**Searching crystals that contain boron for a chosen bulk modulus**

In this example we search among 9 crystals that contain boron. The goal is a bulk modulus of 85.9 GPa, within 8.0 GPa. We run PBEsol calculations in VASP 6.6.1, one candidate after another. For each candidate, the formation energy has been calculated before. These values are collected below.

| candidate | structure | formation energy (eV/atom) |
|---|---|---|
| Hf3PbB | Pm-3m | -0.2947 |
| B3AsP2 | Cmc2_1 | -0.2801 |
| GaBAsN | Cm | -0.2076 |
| Al2BSb2As | I-4m2 | 0.0734 |
| ScB3N4 | P-43m | -0.7850 |
| Ti2MoB6 | R-3m | -0.9049 |
| AlB2SbP2 | I-4m2 | -0.0093 |
| CrB | Cmcm | -0.5752 |
| ScAlB2N4 | P-42m | -0.9264 |

For crystals that contain boron, a higher formation energy mostly goes with a lower bulk modulus. Earlier results show this. It helps us pick the next candidate.

We start with GaBAsN. The calculation gives 143.7 GPa.

The result is above what we want. We turn to Al2BSb2As, which has a higher formation energy of 0.0734 eV/atom. Its calculation gives 71.6 GPa.

A straight line through the last two results puts the target at a formation energy of about 0.0177 eV/atom. Of the remaining candidates, AlB2SbP2 comes nearest (-0.0093 eV/atom), and it gives 110.4 GPa.

This search ends without finding the wanted crystal. The results so far narrow the formation energy down to a range. The search rule narrows it in the same way. That range runs from -0.0093 eV/atom to 0.0734 eV/atom. No untried candidate has a formation energy inside it. The closest we came was Al2BSb2As, at 71.6 GPa.